# Search among crystals of space group Pnnm for a given band gap

One candidate at a time, revPBE calculations in FLEUR are used to find which of 11 crystals of space group Pnnm reaches a band gap of 5.64 eV, to within 0.10 eV. The calculations used structures previously relaxed with PBEsol. The candidates are listed with their known mean atomic masses:

```
candidate,mean atomic mass (u)
LiAgS2,44.7
RuAs2,83.6
OsAs2,113.4
CuAuSn2,124.5
CoSb2,100.8
CrSb2,98.5
CaCl2,37.0
FeSb2,99.8
RuP2,54.3
CdCl2,61.1
FeAs2,68.6
```

Previous results show that, for crystals of space group Pnnm, the mean atomic masses and band gaps mostly move in opposite directions: a higher mean atomic mass goes with a smaller band gap. The choice was made accordingly.

For FeAs2, taken first, the band gap is found to be 0.29 eV.

Since the result is too low, CaCl2 follows, its mean atomic mass being lower at 37.0 u. It gives 5.59 eV.

This crystal is the one sought, and the search ends here.